The question is at which biaxial strain in the (010) plane the minimum direct gap of ScNbPb2O6 (Pmm2) reaches 2.767 eV, to within 0.004 eV. We answer it by calculation with r2SCAN in the unnamed plane-wave code. The structures used here were not relaxed with the same method. They had been relaxed earlier with PBE. The calculations are limited to a fixed set of settings, namely -4.5, -3, -1.5 and 0 %, and no values in between are available.

The first calculation is done at −3 %. It gives 2.794 eV. The value is above the target. With a single point the direction is not yet known, so a second run follows at −1.5 %. It gives 2.767 eV. The run at −1.5 % gives 2.767 eV, close enough to 2.767 eV, and the search ends after two runs.